## Selecting from tantalum vacancies in crystals that contain silicon a crystal of given defect formation energy

Among 11 tantalum vacancies in crystals that contain silicon, we seek one whose defect formation energy is 1.23 eV within 0.10 eV, calculating candidates one by one with MACE-MPA-0 in MACE 0.3.16.

Previous calculations provide the outward shift of the neighbours for all of the candidates. These values are given below.

| candidate | crystal structure | defect | mean outward shift of neighbours (Å) |
|---|---|---|---|
| Ta10Si3Ge3 | Fmm2 | Ta vacancy (next to 2 Ge, 3 Si and 6 Ta), cell of 31 atoms | -0.04 |
| Ta3Ni2Si | Fd-3m | Ta vacancy, cell of 23 atoms | -0.03 |
| Ti3Ta3Si2C4 | P3m1 | Ta vacancy (site 1 of 3), cell of 47 atoms | 0.01 |
| TiTaSi2 | Immm | Ta vacancy, +1% biaxial strain in the (010) plane, cell of 31 atoms | -0.11 |
| TaSiC2 | R3m | Ta vacancy, cell of 27 atoms | 0.09 |
| TiTaSi4 | Amm2 | Ta vacancy, cell of 29 atoms | -0.11 |
| Ta6AlSiC4 | P-6m2 | Ta vacancy (site 3 of 3), cell of 47 atoms | 0.06 |
| TaSi2 | P6_422 | Ta vacancy, cell of 26 atoms | -0.05 |
| Ta5Si3 | I4/mcm | Ta vacancy (4-fold site), cell of 31 atoms | -0.16 |
| Ta3NbSiC3 | Immm | Ta vacancy (next to 5 C and 1 Si), cell of 31 atoms | -0.49 |
| TaAlSiC | R3m | Ta vacancy, cell of 27 atoms | 0.11 |

In earlier results for tantalum vacancies in crystals that contain silicon, the outward shifts of the neighbours and defect formation energies have mostly risen together, a larger outward shift of the neighbours usually meaning a higher defect formation energy. The selection follows this pattern.

1. First in line is the Ta vacancy in TaAlSiC, with a calculated defect formation energy of 2.62 eV.
2. This is too high, so a crystal with a smaller outward shift of the neighbours is taken next: the Ta vacancy in TiTaSi2, whose outward shift of the neighbours is -0.11 Å. It gives 1.17 eV.

The target of 1.23 eV is matched to within the tolerance, and the search among the crystals stops here.